## How to screen crystals of space group C2/m for a target formation energy

In this example, the question is which of 11 crystals of space group C2/m has a formation energy of -2.39 eV/atom, within 0.09 eV/atom. We calculate the formation energy for one candidate at a time, using PBE in CP2K 2026.2.

Before we start, let's look at the mean nearest-neighbour distance of each candidate, as found in earlier calculations.

| candidate | mean nearest-neighbour distance (Å) |
|---|---|
| Ir3RuO8 | 1.97 |
| Sr2TaGaO6 | 2.11 |
| ZrTiSi4 | 2.53 |
| Sc2Si2O7 | 1.72 |
| MgV2O6 | 1.75 |
| Ga2O3 | 1.90 |
| K2LaAlTe4 | 3.12 |
| TaNb3V2C6 | 2.16 |
| Zr4HfNb2N7 | 2.25 |
| Zr4HfN5 | 2.27 |
| Hf2SiGeO8 | 1.89 |

Here a trend helps: among crystals of space group C2/m, a larger mean nearest-neighbour distance mostly goes with a higher formation energy, according to earlier results. This guides which candidate to try next. To start, we calculate ZrTiSi4 and obtain -0.59 eV/atom. That is too high, so next is a crystal with a smaller mean nearest-neighbour distance: Sc2Si2O7, at 1.72 Å. It gives -3.12 eV/atom. Next, we draw a straight line through the last two results. It meets the target near a mean nearest-neighbour distance of 1.95 Å, so we take Ir3RuO8, the closest remaining candidate at 1.97 Å, and get -0.89 eV/atom. A straight line through the last two results puts the target at a mean nearest-neighbour distance of about 1.80 Å. Among the crystals left, MgV2O6 comes nearest (1.75 Å), and it gives -2.43 eV/atom. This crystal matches the target, which ends the search after four runs.